Calculations with PBEsol in the unnamed code are used to find at which pressure the product of resistivity and mean free path of MgNi3C (Pm-3m) equals 11.030 ×10⁻¹⁶ Ω m², within 0.030 ×10⁻¹⁶ Ω m². Calculations are available only at 0, 3, 6 and 12 GPa.

A first run at 0 GPa yields 11.120 ×10⁻¹⁶ Ω m². At the first setting, which lies at the edge of the range, the value was too high. The search continues on the only side left, with 3 GPa, and the result is 10.976 ×10⁻¹⁶ Ω m². No available setting meets the target of 11.030 ×10⁻¹⁶ Ω m². Its value lies between the results for the neighbouring settings 0 GPa and 3 GPa, but both miss the tolerance. The nearest is 3 GPa, at 10.976 ×10⁻¹⁶ Ω m², and a linear interpolation places the target at about 1.9 GPa.